The runs below seek the strain along [001] under uniaxial stress at which BiSb (P2_1/m) has a density of 7.953 g/cm³, within 0.008 g/cm³. All of them were carried out with PBE in SIESTA 5.4.2. Calculations in this data set can be run only at -3, -2, -1 and 0 %, and no intermediate settings are available.

The first run, at 0 %, gives 7.802 g/cm³.

The result up to here was too low. Given that stretching a crystal usually lowers its density, the appropriate next setting was -1 %, and it gave 7.855 g/cm³.

Drawing a straight line through the two most recent results puts the target at about -2.8 %. The closest setting that can be used is -3 %, which gives 7.956 g/cm³.

With this the search was complete, since the result is within the tolerance.